We go through 8 crystals of space group Cm that contain oxygen one at a time, computing the effective electron mass with r2SCAN+D3(BJ)-ATM in the unnamed code, until one lands within 0.05 mₑ of 1.52 mₑ. Below, the table gives each candidate with its band gap from earlier calculations.

| candidate | band gap (eV) |
|---|---|
| CaMg2ZnCd2O6 | 1.771 |
| TaNbAl2O8 | 4.152 |
| Mg2Zn3CdO6 | 1.614 |
| Sc2SiGeO7 | 5.069 |
| In2SiGeO7 | 3.228 |
| Ga2SiGeO7 | 3.628 |
| Al2SiGeO7 | 4.596 |
| MgZn3Cd2O6 | 0.993 |

Earlier results for crystals of space group Cm that contain oxygen show that those with a larger band gap mostly have a larger effective electron mass. This guides the choice of candidates.

First candidate: CaMg2ZnCd2O6. Its effective electron mass comes out at 0.29 mₑ. Below target, so a larger band gap is next: TaNbAl2O8 (4.152 eV) gives 1.52 mₑ. This crystal is the one the search looks for, so it stops here.